Screening point defects in crystals that contain zinc for maximum gap near the Fermi level

Calculations with HSE06 in the unnamed code, done one candidate at a time, are used to find which of 9 point defects in crystals that contain zinc has a maximum gap near the Fermi level of 1.5 eV within 0.1 eV.

The table lists the change in volume per atom for each candidate, known from earlier calculations.

```
candidate    crystal structure                      defect  change in volume (%)
ZnGa2S4                  P-42m  Cd-doped, cell of 28 atoms                  2.16
Mg2Zn2HgSe5              I-4m2  As-doped, cell of 50 atoms                  0.30
Zn2PN3                  Cmc2_1  Sb-doped, cell of 36 atoms                  6.86
ZnGa2O4                 spinel  Se-doped, cell of 28 atoms                  3.02
ZnCuAgSnTe4                I-4  In-doped, cell of 32 atoms                 -0.26
ZnAg2SiS4                   Pc  In-doped, cell of 32 atoms                  2.37
KZn2BBr2O3                 R32  As-doped, cell of 36 atoms                  0.54
ZnSnP2                   I-42d                       5% Br                  1.89
ZnGeP2                   I-42d  Ga-doped, cell of 40 atoms                  0.25
```

The choice is guided by earlier results for point defects in crystals that contain zinc: those with a larger change in volume per atom mostly have a larger maximum gap near the Fermi level.

1. The first candidate is ZnSnP2 with 5% Br, with a maximum gap near the Fermi level of 1.0 eV.
2. With the result too low, In-doped ZnAg2SiS4 is chosen for its larger change in volume per atom of 2.37 %. It returns 1.5 eV.

With this result, the crystal sought has been found, and the search stops after two runs.